The biaxial strain in the (0001) plane that brings the density of BN (wurtzite) to 3.360 g/cm³ ± 0.007 g/cm³ is sought, using PBE in Quantum ESPRESSO 7.5. The answer must come from runs at -0.75, 0, +0.75 and +1.5 %, since these are the only settings that can be computed.

At 0 %, the result is 3.453 g/cm³. The current value is too high, and stretching a crystal usually lowers its density. The search therefore moves to +0.75 %. The result there is 3.405 g/cm³. From a straight line through the last two points, the target lies near +1.45 %. At +1.5 %, the nearest setting, the result is 3.358 g/cm³. The target is met within the tolerance, which ends the search.